This page records a search among 14 crystals of space group C2/c for a density of 5.8 g/cm³, with a tolerance of 0.2 g/cm³. Each candidate is calculated in turn with PET-OMat-S+D3(BJ) in UPET.

The following table lists the candidates together with their mean atomic mass, known beforehand.

| candidate | mean atomic mass (u) |
|---|---|
| Hg2P3Cl | 88 |
| NaGaSi2O6 | 24 |
| FeC5O5 | 18 |
| MgSe2O5 | 33 |
| TiIrBr6 | 90 |
| ZrCl4 | 47 |
| SnCl4 | 52 |
| GeSe2 | 77 |
| SI2O6 | 42 |
| CaPb2O5 | 67 |
| Sc2InN3 | 41 |
| Al2SiO5 | 20 |
| V2O5 | 26 |
| Sc2GaN3 | 34 |

Among crystals of space group C2/c, a higher mean atomic mass has mostly gone with a higher density in earlier results. We use this to choose the next candidate.

The search begins with NaGaSi2O6, giving 3.8 g/cm³. Too low, then, so we look for a higher mean atomic mass and pick SnCl4 (52 u). The result is 3.2 g/cm³. Against the rule of thumb, SnCl4 ends up further from the target. The mean atomic mass is therefore only part of the picture, and the search continues. Since the value is too low, a crystal with a higher mean atomic mass comes next. That is TiIrBr6, at 90 u, and it yields 5.7 g/cm³. The result meets the target of 5.8 g/cm³, so this is the crystal we wanted.